## Share of Mn replaced by Fe as a control on the density of LiMnAsO4 (Pnma)

Using r2SCAN in the unnamed code, the share of Mn replaced by Fe is varied until the density of LiMnAsO4 (Pnma) lies within 0.010 g/cm³ of 4.293 g/cm³. Only the settings 0, 25, 50, 75 and 100 % were available for the runs.

With the setting at 50 %, the first result is 4.216 g/cm³. The result lies below the target. To find out which way to move, the next run is made at 75 %, which gives 4.264 g/cm³. A straight line through the last two runs reaches the target at about 90 %. The nearest available setting is 100 %, which gives 4.312 g/cm³. No available setting reaches the target of 4.293 g/cm³ within the tolerance. It lies between the results for the neighbouring settings 75 % and 100 %, but neither comes close enough. The closest is 100 %, with 4.312 g/cm³, and a straight line between the two results reaches 4.293 g/cm³ at about 90 %.

In the table below, the runs described so far are listed in the order in which they were carried out.

```
share replaced (%)  density (g/cm³)
50                            4.216
75                            4.264
100                           4.312
```